Finding a target gap between filled and empty levels among magnesium-doped crystals that contain sulfur

The target is a gap between filled and empty levels of 0.55 eV, with a tolerance of 0.06 eV, among 11 magnesium-doped crystals that contain sulfur. Each candidate is calculated separately with PBEsol in the unnamed plane-wave code.

Earlier calculations give the distance to the site's neighbours for every candidate, listed below.

```
candidate	crystal structure	defect	mean distance to neighbours (Å)
PbS	rock salt	Mg-doped, cell of 32 atoms	2.7482
CdS	wurtzite	Mg-doped, cell of 36 atoms	2.4558
Zn3Cd2Se4S	R3m	Mg-doped, cell of 40 atoms	2.4793
Cd5HgSe5S	R3	Mg-doped, cell of 24 atoms	2.5572
CdAg2SnSeS3	Cm	Mg-doped, cell of 32 atoms	2.4966
ZnS	zinc blende	Mg-doped, cell of 32 atoms	2.4176
Zn2Cd2SeS3	R3m	Mg-doped, cell of 48 atoms	2.4262
Cu2BiSbS4	Pmn2_1	Mg-doped, cell of 32 atoms	2.4952
Fe2TeSO8F2	C2	Mg-doped, cell of 28 atoms	2.0415
Zn5Cd5Te8S2	Cm	Mg-doped, cell of 40 atoms	2.7617
Zn2SeS	P3m1	Mg-doped, cell of 32 atoms	2.4649
```

For magnesium-doped crystals that contain sulfur, earlier results link a larger distance to the site's neighbours to a smaller gap between filled and empty levels in most cases. This is used to pick the next candidate.

First up is Mg-doped PbS. Its gap between filled and empty levels comes out at 0.17 eV. Since the value falls short, a candidate with a smaller distance to the site's neighbours comes next. That is Mg-doped Cd5HgSe5S (2.5572 Å), which gives 0.45 eV. The straight line through the two most recent results crosses the target at a distance to the site's neighbours of about 2.4890 Å. Mg-doped Cu2BiSbS4, at 2.4952 Å, is the closest candidate left and gives 0.00 eV. This run on Mg-doped Cu2BiSbS4 did not follow the expected trend, so the distance to the site's neighbours is not the only thing that counts. The search continues. To bring the value up, the next candidate has a smaller distance to the site's neighbours: Mg-doped Zn2Cd2SeS3 (2.4262 Å). The result is 0.52 eV. That is within the tolerance, so this crystal is the one being looked for.